Which of the crystals that contain lutetium meets a set band gap

Which of 13 crystals that contain lutetium has a band gap of 4.71 eV, within 0.20 eV? We calculate the band gap one candidate at a time with mBJ in VASP. All crystal structures used here come from an earlier relaxation with PBEsol.

Below, every candidate appears with its known mean atomic mass.

```
candidate,structure,mean atomic mass (u)
LuY3O6,R3,53.8
La2LuAlO6,C2/m,57.6
LuYO3,P-3m1,62.4
LuBO3,R-3c,46.8
Lu4P2O3,P-6m2,90.0
LuYMgO4,I4mm,50.3
LuYO3,P6_3/mmc,62.4
LuTlTe2,I4/mcm,158.6
LuYSi2O7,C2,39.3
LuPO4,I4_1/amd,45.0
LuYO3,P3m1,62.4
LaLuO3,P2_1/m,72.4
Lu2AlGaO6,Cm,54.3
```

Earlier results for crystals that contain lutetium show that those with a higher mean atomic mass mostly have a smaller band gap. This guides the choice of candidates. The first candidate is LuYO3 (P-3m1), with a band gap of 5.86 eV. With the result too high, we turn to Lu4P2O3, which has a higher mean atomic mass (90.0 u). Result: 0.00 eV. A linear estimate based on the last two results gives a mean atomic mass of about 67.8 u. Of the remaining crystals, LaLuO3 is closest at 72.4 u, and its result is 4.75 eV. That matches the target of 4.71 eV, and the search among crystals stops here.